This search concerns 10 crystals of three elements, of which one with a linear thermal expansion coefficient at 300 K within 1 ×10⁻⁶/K of 5 ×10⁻⁶/K is to be found. Each candidate is evaluated separately in VASP with PBEsol. The following values of bulk modulus were taken from earlier calculations on the candidates.

```
candidate,bulk modulus (GPa)
MgBeSe2 (P3m1),58
LiPd2Si (Heusler),159
BaHI (P4/nmm),29
La4PTe3 (Pm-3m),66
MgAlAg2 (Heusler),94
HfBeSi (P6_3/mmc),155
ZrPtGe (half-Heusler),159
LuHf2B6 (R-3m),240
Ga3AsN2 (I-4m2),127
Y4AsP3 (Pm-3m),89
```

Among crystals of three elements, a higher bulk modulus has mostly been found together with a smaller linear thermal expansion coefficient at 300 K in earlier results, and the search is guided accordingly. The search begins with MgBeSe2, giving 7 ×10⁻⁶/K. Since the value was above the target, Y4AsP3 was tried next, with a higher bulk modulus of 89 GPa. The result was 9 ×10⁻⁶/K. Against the expected trend, Y4AsP3 moved the value further from the target. Factors other than the bulk modulus therefore play a part, and the search goes on. As the last result is too high, Ga3AsN2, with a higher bulk modulus (127 GPa), was calculated next and gave 5 ×10⁻⁶/K. This crystal reproduces 5 ×10⁻⁶/K within the tolerance and is therefore the one that was looked for.